We determine the biaxial strain in its plane at which BiSbTe2S (single layer) attains a minimum direct gap of 1.001 eV to within 0.006 eV, using PBE in GPAW. The accessible settings are restricted to -1, -0.5, 0, +0.5 and +1 %.

The search begins at 0 %, with a result of 1.067 eV. This is too high, and one run does not show which direction lowers it. A second run at -1 % gives 1.129 eV. A linear estimate from the last two points places the target near +1.06 %. We run the closest setting, +1 %, and obtain 1.001 eV. The search is complete after three runs, since this value matches the target within the tolerance.